## What strain along [100] under uniaxial stress gives CaHfAl2O6 (Imm2) the minimum direct gap we want?

At which strain along [100] under uniaxial stress does the minimum direct gap of CaHfAl2O6 (Imm2) reach 3.98 eV, give or take 0.01 eV? Calculations with LDA in GPAW can answer that. These calculations start from structures that had already been relaxed with another method, PBEsol. Runs are possible at -1.2, 0, +1.2 and +2.4 %, and at no other settings.

We start at 0 % and get 4.07 eV. That is too high, and a single run does not show which way to go, so the next run is at +1.2 %. It gives 4.03 eV. The last two runs, joined by a straight line, reach the target at roughly +2.7 %. So the next run is at +2.4 %, the nearest setting available, giving 3.98 eV. With this result inside the tolerance, the search is complete after three runs.